Question: which thickness of a film with (10-10) faces gives InSb (wurtzite) an electron affinity of 4.2 eV, within 0.1 eV? It is answered by runs with PBE in GPAW. At settings other than 4, 8.1, 12.1 and 16.2 Å, no runs are possible.

To begin, 12.1 Å is tried, giving 4.0 eV.

That is too low, and one run alone does not show which way to go, so a second run is made at 8.1 Å. It gives 3.9 eV.

Wrong direction: the value moved away from the target, so 16.2 Å is tried on the other side and gives 4.2 eV.

Here the result meets the target of 4.2 eV within the tolerance, and the search is finished.